Here we have 9 films with (100) faces that contain palladium, and we want the one whose net spin moment per atom is 0.55 μB, give or take 0.03 μB. The net spin moment per atom of each candidate gets calculated with PBEsol in VASP, one after the other. Here is the mean nearest-neighbour distance for every candidate, taken from earlier calculations:

```
candidate      crystal structure                     film  mean nearest-neighbour distance (Å)
Ni5Pd2(100)                 C2/m                    4.0 Å                               2.3972
Ni3Pd(100)                  Pmmn                    6.2 Å                               2.4818
Ni4Pd(100)                  C2/m                    3.6 Å                               2.3983
Ni3AuPd2(100)                  –  13 Å, Au at the surface                               2.5085
Co3CuPd2(100)                  –   8 Å, Cu at the surface                               2.4086
Co6Pd(100)                  C2/m                    7.8 Å                               2.3551
FeNi2Pd(100)              I4/mmm                    3.6 Å                               2.4291
NiPd(100)                   C2/m                   12.8 Å                               2.5032
Co3Pd2Ir(100)                  –   8 Å, Ir at the surface                               2.4286
```

Earlier results for films with (100) faces that contain palladium show that those with a larger mean nearest-neighbour distance mostly have a smaller net spin moment per atom, so we use that to choose. First up is Co3Pd2Ir(100), at 1.23 μB. That is too high, so a crystal with a larger mean nearest-neighbour distance comes next: Ni3AuPd2(100), with a mean nearest-neighbour distance of 2.5085 Å. It gives 0.45 μB. From a straight line through the last two results, we'd want a mean nearest-neighbour distance around 2.4983 Å. That points to NiPd(100) (2.5032 Å), with a result of 0.55 μB. The crystal NiPd(100) meets the target with 0.55 μB, after three runs.